Candidates are taken from 12 films that contain oxygen and calculated one by one with GPAW at the HSE06@PBE level, until one has an ionisation energy within 0.08 eV of 6.34 eV. Structure relaxation was carried out with PBEsol prior to the calculations reported here.

The table lists the band gap of every candidate, taken from earlier calculations.

| candidate | crystal structure | film | band gap (eV) |
|---|---|---|---|
| InHO2(100) | Pmn2_1 | 6.6 Å | 3.4 |
| KIO3(010) | P2_1/m | 12.7 Å | 4.7 |
| TaNO(100) | C2/m | 18.6 Å | 3.6 |
| SnO2(001) | P4_2/mnm | 4.8 Å | 2.1 |
| LiInO2(001) | I4_1/amd | 4.6 Å | 2.0 |
| GaBSO2(010) | Ima2 | 9.0 Å | 2.2 |
| Zr3Ge2O10(001) | – | 8 Å, Ge at the surface | 4.4 |
| MgSnO3(0001) | R-3 | 14.1 Å | 4.6 |
| LiIO3(10-10) | P6_3 | 4.7 Å | 5.9 |
| CaSeO4(001) | I4_1/a | 8.7 Å | 5.6 |
| NbNO(100) | I4_1md | 7.8 Å | 2.9 |
| Cd5S3O2(110) | – | 10 Å, O at the surface | 1.6 |

The choice of the next candidate follows a trend seen in earlier results for films that contain oxygen: a larger band gap mostly comes with a higher ionisation energy.

For TaNO(100), the first candidate, the calculation gives 7.64 eV. The result exceeds the target. The next choice, Cd5S3O2(110), has a smaller band gap of 1.6 eV and gives 6.11 eV. Fitting a straight line to the last two points gives a band gap of about 1.9 eV. LiInO2(001), at 2.0 eV, is the nearest match left. It yields 6.31 eV. This crystal is the one that was looked for.